# Finding the biaxial strain in the (0001) plane that gives SiGe3 (P3m1) a chosen maximum zone-centre phonon frequency without LO shift

This entry seeks the biaxial strain in the (0001) plane at which SiGe3 (P3m1) has a maximum zone-centre phonon frequency without LO shift of 406.1 cm⁻¹. A deviation of 0.8 cm⁻¹ is accepted. The runs use r2SCAN in GPAW 26.7.0. Only the settings -1.5, -0.75, 0, +0.75 and +1.5 % are available for runs.

Starting at +0.75 % gives a value of 404.0 cm⁻¹. This is too low. One run does not show which way to go. A second run at +1.5 % gives 401.1 cm⁻¹. By a linear estimate, the target lies near +0.21 %. The next run uses 0 %, which is nearest. It gives 406.6 cm⁻¹. This is close enough to the target. No further runs are needed.